Minimum direct gap across crystals of space group Imma: search for a target value

This search looks through 11 crystals of space group Imma for a minimum direct gap of 2.4 eV, within 0.1 eV. I ran mBJ calculations in VASP for one candidate after another. All structures used here had first been relaxed with PBEsol.

Known mean atomic mass of the candidates:

\begin{tabular}{lr}
\hline
candidate & mean atomic mass (u) \\
\hline
InGaZnO4 & 44.85 \\
MgZnSnO4 & 38.91 \\
MgIn2O4 & 45.42 \\
ZnCdGeO4 & 44.92 \\
ZnCdSnO4 & 51.50 \\
ScZnGaO4 & 34.87 \\
SiGe4 & 63.72 \\
MgGa2O4 & 32.54 \\
MgAl2O4 & 20.32 \\
ZnAlGaO4 & 32.30 \\
ZnCdSiO4 & 38.55 \\
\hline
\end{tabular}

To choose among the candidates, I rely on earlier results for crystals of space group Imma, which show that those with a higher mean atomic mass mostly have a smaller minimum direct gap.

1. I started with InGaZnO4 and obtained 3.7 eV.
2. The result is above the target. Next came ZnCdSnO4, with a higher mean atomic mass of 51.50 u, which gave 2.5 eV.

That matches the target of 2.4 eV within the tolerance, so this is the crystal I was after.